## Finding a specified band gap among crystals of space group P1

Aim of this experiment: find, among 13 crystals of space group P1, one with a band gap of 0.5 eV (tolerance 0.1 eV). Method: r2SCAN in the unnamed code, one candidate after the other.

Previous calculations provide the volume per atom of all candidates, and we summarise them in the table that follows.

\begin{tabular}{lr}
\hline
candidate & volume per atom (Å³) \\
\hline
Co2Ni2SiGe3 & 12.71 \\
Zn2HgTe3 & 27.80 \\
Si14Ge4SnC & 19.93 \\
YSc2Al2InN6 & 13.47 \\
Mg2GeSnAs3P & 25.45 \\
Zn2HgS3 & 19.64 \\
TiGe3N4O2 & 14.57 \\
Ge3SnSe2S6 & 26.44 \\
Ta3VO10 & 11.54 \\
Zn2HgSe3 & 22.54 \\
Li8SeS3O16 & 11.95 \\
ScGa11Ge6O30 & 11.15 \\
SiGe2Pb & 26.02 \\
\hline
\end{tabular}

The choice is guided by earlier results for crystals of space group P1. In those, crystals with a larger volume per atom mostly show a smaller band gap. The first candidate is Zn2HgS3. Its band gap comes out as 1.2 eV. We are above the target and go to a larger volume per atom: the calculation for Si14Ge4SnC, with a volume per atom of 19.93 Å³, yields 0.5 eV. This value matches the target of 0.5 eV, so the crystal is the one sought, and we stop here.